ZnCdHgS3 (P3m1): finding the biaxial strain in the (0001) plane that gives the wanted maximum zone-centre phonon frequency without LO shift

At which biaxial strain in the (0001) plane does the maximum zone-centre phonon frequency without LO shift of ZnCdHgS3 (P3m1) reach 302.0 cm⁻¹, within 0.7 cm⁻¹? I answered this with SevenNet-0 calculations in SevenNet 0.13.0. I have -3.6, -2.4, -1.2 and 0 % to choose from when setting up runs, and nothing in between.

I began with -3.6 % and got 311.0 cm⁻¹. Since the starting setting was already an extreme one and the result was too high, I could only move in one direction. The next run, with -1.2 %, gives 302.2 cm⁻¹. That is close enough to 302.0 cm⁻¹, so I ended the search here.